We asked at which share of Al replaced by Ga the transverse speed of sound of AlN (wurtzite) reaches 6.008 km/s, to within 0.090 km/s, and answered this with PBEsol calculations in VASP 6.6.1. The setting can take only the values 0, 25, 50, 75 and 100 %, and no other values were available for the calculations.

We started at 100 %, which gives 4.204 km/s. Because the first run was made at an extreme setting and its value came out too low, the search can move in one direction only. With 75 %, the result is 4.500 km/s. Moving in the same direction, but further, to 25 %, gives 5.377 km/s. The last step helped but was not large enough. A run further on, at 0 %, gives 6.066 km/s. This value is close enough to the target of 6.008 km/s, and no further runs are needed.